Search over biaxial strain in the (0001) plane for SbI3 (R-3): the electronic permittivity should come to 7.53 within 0.01. Calculations: PBE+D3(BJ), VASP 6.6.1. Calculations can be done at -0.5, 0, +0.5 and +1 % only.

At 0 % the calculation gives 7.58. Above target. To find the direction, a second run at +0.5 %: 7.52. That is near enough to 7.53, so the search ends after two runs.